Exercise: which of 9 single layers has a band gap of 5.2 eV, within 0.1 eV? The band gap is calculated one candidate at a time with HSE06+D3 in VASP.

Earlier calculations give the following values of mean nearest-neighbour distance for the candidates.

```
candidate	mean nearest-neighbour distance (Å)
BiSe2	2.56
SnS2	2.56
InSiTe3	2.56
SbSe2	2.49
AsSe2	2.36
FeSn2C6N6	1.34
Al2Se5	2.40
Hf2TiSe4S2	2.55
HfSe2	2.66
```

The choice is guided by a trend seen in earlier results for single layers: a larger mean nearest-neighbour distance mostly comes with a smaller band gap.

The first run concerns SnS2 and gives 2.5 eV.

The result falls short of the target. We therefore choose AsSe2, whose mean nearest-neighbour distance is smaller (2.36 Å), and obtain 2.6 eV.

The result is below target, so a smaller mean nearest-neighbour distance is called for. FeSn2C6N6 has 1.34 Å and comes out at 5.1 eV.

The search therefore ends with this crystal.